This search covers 15 films with (001) faces. The goal is an ionisation energy of 6.214 eV, within 0.100 eV. Each candidate is calculated in turn with LDA in VASP. The crystal structures were relaxed with PBE before these calculations. Previously calculated values of the band gap are shown below. Each row is one candidate.

```
candidate        crystal structure                     film  band gap (eV)
ScGaO3(001)                   C2/m                   11.7 Å           2.36
ZrHfO4(001)                 P2_1/c                    5.4 Å           3.38
Ca3Sn2Br10(001)                  –  11 Å, Sn at the surface           2.80
Sr2Ca3Br10(001)                  –  11 Å, Sr at the surface           3.90
BiSeCl(001)                   Pnma                   11.7 Å           1.53
MgGeO3(001)                   C2/m                   11.8 Å           2.41
AgCl(001)                rock salt                    8.4 Å           0.92
La4Y2O9(001)                  C2/m                    8.8 Å           3.52
ZrSiO4(001)                 I4_1/a                    8.0 Å           4.00
HfO2(001)                     Pbca                   10.2 Å           3.48
Ge(001)                    diamond         10.1 Å, H-capped           0.73
SiO2(001)                 P4_12_12                    8.8 Å           3.47
BaO2(001)                   I4/mmm                    6.9 Å           2.36
LaNbO4(001)                 I4_1/a                    5.9 Å           4.05
ScTaO4(001)                   P2/c                   10.3 Å           3.18
```

Among films with (001) faces, a larger band gap usually goes with a higher ionisation energy. The search uses this to pick the next candidate.

The first candidate is La4Y2O9(001). Its ionisation energy comes out as 5.283 eV.

The result is below the target. The next candidate should have a larger band gap. That is ZrSiO4(001), at 4.00 eV, which gives 7.731 eV.

A linear estimate from the last two results points to a band gap near 3.70 eV. The closest remaining candidate is Sr2Ca3Br10(001) (3.90 eV). Its result is 6.206 eV.

This matches the target of 6.214 eV within the tolerance. The search ends with this crystal.